Which of 11 crystals of space group Pnnm has a lattice parameter a of 5.239 Å, to within 0.050 Å? To answer this, candidates are calculated one after another with r2SCAN+rVV10 in VASP. The mean atomic mass of each candidate is already known and is listed below.

<table>
<tr><th>candidate</th><th>mean atomic mass (u)</th></tr>
<tr><td>RuSe2</td><td>86</td></tr>
<tr><td>RuP2</td><td>54</td></tr>
<tr><td>FeTe2</td><td>104</td></tr>
<tr><td>FeSe2</td><td>71</td></tr>
<tr><td>Mg2C3</td><td>17</td></tr>
<tr><td>FeS2</td><td>40</td></tr>
<tr><td>PbO2</td><td>80</td></tr>
<tr><td>WSb2</td><td>142</td></tr>
<tr><td>RuAs2</td><td>84</td></tr>
<tr><td>RuSb2</td><td>115</td></tr>
<tr><td>NiAs2</td><td>70</td></tr>
</table>

In earlier results for crystals of space group Pnnm, the crystals with a higher mean atomic mass mostly also have a larger lattice parameter a. The search makes use of this.

Starting with FeS2, one obtains a lattice parameter a of 4.418 Å.

The value is below the target. A higher mean atomic mass is therefore sought, and RuSe2 (86 u) is calculated next, giving 4.888 Å.

Drawing a straight line through the two most recent results, one expects the target at a mean atomic mass of roughly 120 u. Among those left, RuSb2 (115 u) is nearest, and its result is 5.967 Å.

A linear estimate from the last two results places the target near a mean atomic mass of 95 u. The nearest remaining candidate is FeTe2, with 104 u, which yields 5.226 Å.

This crystal therefore meets the target of 5.239 Å, and the search concludes after four runs.